For AlSb (zinc blende), we search for the pressure that gives a mean nearest-neighbour distance of 2.6455 Å within 0.0020 Å. The calculations use WC in SIESTA. The available settings are 0, 0.5, 1 and 2 GPa, and no others.

A first calculation at 0 GPa gives 2.6769 Å. So far the result is too high, and pressure usually brings the atoms closer together. The search therefore continues with 0.5 GPa and obtains 2.6691 Å. A linear estimate from the last two runs places the target near 2.01 GPa. We run at 2 GPa, the closest setting available, and obtain 2.6467 Å. The result meets the target within the tolerance, and the search stops after three runs.

The table below lists every run described above in the order in which it was made.

| pressure (GPa) | mean nearest-neighbour distance (Å) |
|---|---|
| 0 | 2.6769 |
| 0.5 | 2.6691 |
| 2 | 2.6467 |